**Search among crystals that contain cobalt for a target density**

This section searches 13 crystals that contain cobalt for a density of 5.270 g/cm³, within 0.200 g/cm³. Each candidate is calculated in turn with PBE in GPAW.

The mean atomic mass is known for all candidates. The table lists it.

```
candidate    structure  mean atomic mass (u)
V4Co4Si3Sn       P-43m                 53.54
CoAsP             P2_1                 54.94
Co3Pd            P-6m2                 70.80
Co3RuSi8          C2/m                 41.88
SrCoSeO2        P4/mmm                 51.50
CoNiSi4           R-3m                 38.33
AlCoAgAs            Pm                 67.18
Al2FeCo         Pmc2_1                 42.19
YCo3B2          P6/mmm                 47.89
Co3PdSi2Ge2         Pm                 60.58
FeCo           WC type                 57.39
AlCo         CsCl type                 42.96
Co3IrSi3Ge          R3                 65.74
```

For crystals that contain cobalt, earlier results link mean atomic mass and density. A higher value of one mostly comes with a higher value of the other. The choice of candidates follows this.

The search starts with CoAsP. The result is 6.304 g/cm³. This result is too high. A crystal with a lower mean atomic mass is therefore next. This is YCo3B2, with a mean atomic mass of 47.89 u. It gives 7.286 g/cm³. YCo3B2 does not follow the rule of thumb. Its result lies further from the target. Clearly the mean atomic mass is not the whole story, and the search continues. Since the value is too high, we choose CoNiSi4, whose mean atomic mass is lower, at 38.33 u. Its result is 4.869 g/cm³. By a straight line through the last two points, the target lies near a mean atomic mass of 39.92 u. Of the candidates left, Co3RuSi8 is closest, with 41.88 u. It yields 5.157 g/cm³. The tolerance is met. The search ends after four runs.